The aim of this part of the work was to locate the biaxial strain in the (0001) plane for which the volume per atom of SiGe3 (P3m1) equals 22.00 Å³ within a tolerance of 0.05 Å³. The calculations were carried out with LDA in VASP. Since runs are possible only at -1.5, -0.75, 0, +0.75 and +1.5 %, the answer is restricted to these values.

The first calculation, at 0 %, gives 21.48 Å³.

It is known that stretching a crystal usually gives it more volume. As the current result was too low, this pointed to +1.5 % as the next setting, and the run there gave 22.01 Å³.

This is close enough to the target of 22.00 Å³ to fall within the tolerance, which ended the search.

An interpolation between the calculated points places the exact value of 22.00 Å³ at approximately +1.472 %.